## Searching films that contain strontium for a chosen surface energy

In this example we search among 11 films that contain strontium. The goal is a surface energy of 0.44 J/m², within 0.02 J/m². We run PBEsol calculations in Quantum ESPRESSO 7.5, one candidate after another. Before we start, let us look at what is known. Earlier calculations provide the mean nearest-neighbour distance of each candidate. The table lists them.

```
candidate        crystal structure    film  mean nearest-neighbour distance (Å)
Ba2SrSi6(11-20)              P-3m1   8.0 Å                                 2.71
SrCaTi2O6(100)               I-42m   5.4 Å                                 1.94
Sr2ZrTiO6(100)                I4/m  11.2 Å                                 2.04
SrSi2(001)                  P4_132   6.5 Å                                 2.61
Sr2CuO3(010)                  Immm   3.9 Å                                 2.06
SrTiO3(100)                 I4/mcm  11.0 Å                                 1.99
Sr2N(11-20)                   R-3m   9.5 Å                                 2.41
SrBi2O6(11-20)               P-31m   8.4 Å                                 2.11
SrZnCuGe2(100)               I-4m2   6.3 Å                                 2.60
Sr2CN2Cl2(100)                C2/m  14.3 Å                                 2.06
Sr2Bi(100)                  I4/mmm   5.0 Å                                 3.31
```

Here is a useful pattern from earlier results. Among films that contain strontium, the surface energy is mostly lower when the mean nearest-neighbour distance is larger. This guides the search.

Let us begin with Sr2CuO3(010). Its surface energy is 1.02 J/m². The result is above what we want. We turn to Sr2Bi(100), which has a larger mean nearest-neighbour distance of 3.31 Å. Its calculation gives 0.43 J/m². This crystal fits. The search is over.